Strain along [111] under uniaxial stress as a handle on the volume per atom of PbO2 (Pa-3)

At which strain along [111] under uniaxial stress does the volume per atom of PbO2 (Pa-3) come to 13.01 Å³, within 0.01 Å³? Calculations with PBEsol in GPAW 26.7.0 answer this. Runs can only be set up at the following settings: 0, +1, +2 and +3 %.

We start at +2 % and obtain 12.95 Å³.

So far the result is too low, and it is known that stretching a crystal usually gives it more volume. The search therefore continues with +3 % and obtains 13.01 Å³.

The target of 13.01 Å³ is now met within the tolerance, and the search is complete.